One candidate at a time, PBEsol calculations in VASP give the maximum zone-centre phonon frequency without LO shift of 11 crystals that contain sulfur until one reaches 255.84 cm⁻¹, within 5.00 cm⁻¹. Earlier calculations give the volume per atom of each candidate:

| candidate | volume per atom (Å³) |
|---|---|
| Cd2Hg2SeS3 (P3m1) | 26.03 |
| Ga2CdS4 (spinel) | 19.88 |
| CdHgTeS (R3m) | 29.56 |
| Zr2SiGeS2 (P-4m2) | 16.91 |
| CsLiS (P4/nmm) | 25.06 |
| Zr3HfS8 (P-43m) | 19.93 |
| Zn3Te2S (P3m1) | 24.96 |
| PtSO (P4/nmm) | 12.40 |
| NiS (NiAs type) | 12.74 |
| Cd5TeSe2S2 (I-4m2) | 27.89 |
| InTlSeS (R3m) | 24.84 |

In earlier results on crystals that contain sulfur, volumes per atom and maximum zone-centre phonon frequencies without LO shift mostly move in opposite directions: a larger volume per atom, a lower maximum zone-centre phonon frequency without LO shift. That guides the choice.

Starting with Ga2CdS4 gives 391.34 cm⁻¹. The last result is above the target, so the search moves to a larger volume per atom. CdHgTeS, with 29.56 Å³, gives 257.69 cm⁻¹. Done in two runs: this crystal is the one that was looked for.